For ZrO2 (P2_1/c), the goal is a band gap of 5.56 eV within 0.02 eV, and HSE06@PBE calculations in GPAW 26.7.0 are used to find the strain along [001] under uniaxial stress that achieves it. The crystal structures used here had been relaxed beforehand with a different method, r2SCAN. Because the runs could be performed only at -4.5, -3, -1.5 and 0 %, the search for the wanted value is restricted to these settings.

A first calculation at -3 % gives 5.75 eV. This is too high, and a single run does not show which way to go, so a second run is made at -4.5 %. It gives 5.89 eV.

From the last two runs, a linear estimate puts the target at roughly -1.0 %. At -1.5 %, the closest setting available, the result is 5.61 eV. The last step went the right way but not far enough, so the next run is at 0 %, further on. It gives 5.56 eV. The result falls within the tolerance, which ends the search after four runs.